The goal was to identify which of 9 crystals of two elements has a density of 6.008 g/cm³ to within 0.300 g/cm³. For this purpose, the density was calculated with PET-OMat-S in UPET 0.3.1, one candidate after another.

The known values of the mean atomic mass for the candidates are collected in the following table.

```
candidate    structure  mean atomic mass (u)
MnNi7             Cmmm                  58.2
TaTe4           P4/mcc                 138.3
TiW2              C2/m                 138.5
BaAl4           I4/mmm                  49.1
GeC            WC type                  42.3
NaS        zinc blende                  27.5
Li2Zn              R3m                  26.4
MnS               R-3m                  43.5
HfO2          P4_2/mnm                  70.2
```

The choice of candidates was guided by earlier results for crystals of two elements, in which a higher mean atomic mass mostly goes together with a higher density.

1. The first candidate, HfO2, gives a density of 9.177 g/cm³.
2. As the value lies above the target, the search continued with GeC, which has a lower mean atomic mass of 42.3 u and gives 6.141 g/cm³.

With agreement within the tolerance, this crystal is the one sought, found after two runs.